Using PBEsol in the unnamed plane-wave code, we searched for the strain along [010] under uniaxial stress that brings the transverse strain of In3Ag3SnSb (Pmm2) to -0.4 %, with a tolerance of 0.1 %. Our runs are restricted to -2.4, -1.2, +1.2 and +2.4 %, which means any answer must come from among these points.

At -2.4 %, the first calculation returned 1.0 %. Since a crystal that is stretched in one direction usually shrinks across it, and the value found so far was too high, the search shifted to -1.2 %, where the result was 0.5 %. A straight line through the last two runs reaches the target at about +1.0 %. The nearest available setting is +1.2 %, and the run there gave -0.4 %. Since this is within the tolerance, the search was complete.